The target is a volume per atom of 11.74 Å³, within 0.50 Å³. The candidates are 12 crystals that contain gallium. They are calculated one after the other with PET-OMat-S in UPET.

Already known for all candidates is the mean atomic mass, listed here:

| candidate | structure | mean atomic mass (u) |
|---|---|---|
| Al3Ga2InAs6 | Cm | 65 |
| GaAg3Au3Sb | R3m | 138 |
| Ga6Sb2As3P | P1 | 76 |
| MnGaFeCo | F-43m | 60 |
| AlGa4In3P8 | Pm | 56 |
| Ga4SbAs2P | Pc | 73 |
| GaAlAs2 | Pmc2_1 | 62 |
| GaIn3As2N2 | Pm | 74 |
| Al2GaInN4 | P-4m2 | 37 |
| Al4Ga2As5P | P3m1 | 54 |
| GaAlN2 | C2 | 31 |
| AlGaIn2N4 | Ama2 | 48 |

Among crystals that contain gallium, those with a higher mean atomic mass mostly have a larger volume per atom. We use this trend to choose the next candidate. We start with AlGa4In3P8, which gives 22.83 Å³. Above target. We move to a lower mean atomic mass and calculate GaAlN2, at 31 u. This gives 10.88 Å³. Drawing a straight line through the last two points gives a mean atomic mass near 33 u. Al2GaInN4, at 37 u, is the nearest remaining choice. It yields 12.13 Å³. Its result lies within the tolerance of the target value, 11.74 Å³. This crystal is the one sought.